## Thickness of a hydrogen-capped film with (001) faces needed for a chosen electron affinity in Ge (diamond)

We look for the thickness of a hydrogen-capped film with (001) faces at which Ge (diamond) has an electron affinity of 3.81 eV, within 0.03 eV. The runs use PBE in GPAW. Calculations exist for 4.3, 8.5, 12.8 and 17.1 Å and for no other settings.

The first run, at 12.8 Å, gives 4.00 eV. This is too high. One run does not show which way to go, so we try 17.1 Å. It gives 4.14 eV. This step moved away from the target. A run at 8.5 Å, on the opposite side, gives 3.80 eV. The result meets the tolerance. We stop here.